Which of these 10 films that contain tin has a surface energy of 1.020 J/m², within 0.030 J/m²? I calculate the surface energy one candidate at a time, with LDA in Quantum ESPRESSO. Known mean nearest-neighbour distances of the candidates, from earlier calculations:

```
candidate,crystal structure,film,mean nearest-neighbour distance (Å)
Sn2AsI(11-20),R-3m,4.2 Å,2.786
AgAu2Sn(11-20),P-6m2,8.3 Å,2.707
CuSn(10-10),NiAs type,3.5 Å,2.504
Si2Ge2SnC(11-20),P3m1,3.8 Å,2.106
CdSnO3(0001),R-3,19.7 Å,2.069
Ag2PdSn(100),Pmmn,7.0 Å,2.741
AuSn4(110),Ccce,8.5 Å,2.758
RhSn(001),P2_13,10.2 Å,2.621
YSn3(111),Cu3Au type,10.6 Å,3.108
SnPb4Se5(100),I4/mmm,4.3 Å,2.774
```

For films that contain tin, I know from earlier results that the surface energy is mostly lower when the mean nearest-neighbour distance is larger. I pick candidates accordingly.

I start with Sn2AsI(11-20). Its surface energy comes out at 0.366 J/m². Too low a result was obtained, and the next candidate, Si2Ge2SnC(11-20), was picked for its smaller mean nearest-neighbour distance of 2.106 Å. Its result is 1.031 J/m². Done: Si2Ge2SnC(11-20), with 1.031 J/m².